Target: a volume per atom of 13.719 Å³ for LaYSc2O6 (Pm), with a tolerance of 0.050 Å³. We vary the pressure and calculate each case with SevenNet-l3i5 in SevenNet. Only 0, 1.5, 3 and 4.5 GPa are possible settings for a run here.

At 4.5 GPa the result is 12.973 Å³. The value so far is too low. Since pressure lowers the volume per atom, the next setting to try is 3 GPa, and it gives 13.547 Å³. That step went the right way but not far enough, so we go on to 1.5 GPa. It gives 13.751 Å³. That is within the tolerance, so the search stops here.